The question is which of 10 crystals of three elements has a volume per atom of 20.1 Å³, within 0.8 Å³. I calculate the volume per atom for one candidate at a time with SCAN in VASP 6.6.1.

The table lists the known mean atomic mass of each candidate.

| candidate | structure | mean atomic mass (u) |
|---|---|---|
| In2HgTe4 | I-42m | 134 |
| Si4GeC3 | P-43m | 28 |
| LaIr2Si2 | I4/mmm | 116 |
| ZrVN2 | P4/mmm | 43 |
| Mg6Sb3As | R-3m | 59 |
| Rb2SnCl6 | Fm-3m | 56 |
| Si5Sn2C | Cmm2 | 49 |
| YAl3O6 | R3 | 27 |
| NbNiSi4 | F222 | 44 |
| GaAlN2 | P4/mmm | 31 |

Among crystals of three elements, a higher mean atomic mass has mostly gone with a larger volume per atom in earlier results. I let this guide my choice. I begin with NbNiSi4 and obtain a volume per atom of 13.6 Å³. With the result below the target, I go to a higher mean atomic mass and calculate Mg6Sb3As (59 u). It gives 27.3 Å³. From a straight line through the previous two points, I expect the target at a mean atomic mass of roughly 51 u. I calculate Si5Sn2C (49 u), the nearest one left, and obtain 20.3 Å³. With this crystal the target is met, and I end the search after three runs.